Search for the strain along [110] under uniaxial stress that gives Ba2ZrTiO6 (P4/mmm) the wanted band gap

At which strain along [110] under uniaxial stress does the band gap of Ba2ZrTiO6 (P4/mmm) reach 2.251 eV, within 0.004 eV? This was determined with SCAN calculations in VASP 6.6.1. Structural relaxation had been carried out separately with LDA, prior to the calculations reported here. At -2, -1, 0, +1 and +2 %, and at no other setting, runs could be performed.

The search begins at 0 %, where the result is 2.326 eV. One value that is too high does not indicate how the setting should change, so +1 % is tried next and gives 2.291 eV. Joining the last two runs by a straight line gives an estimate of about +2.1 %, and the closest setting that can be used, +2 %, gives 2.252 eV. With this value inside the tolerance, the search is complete.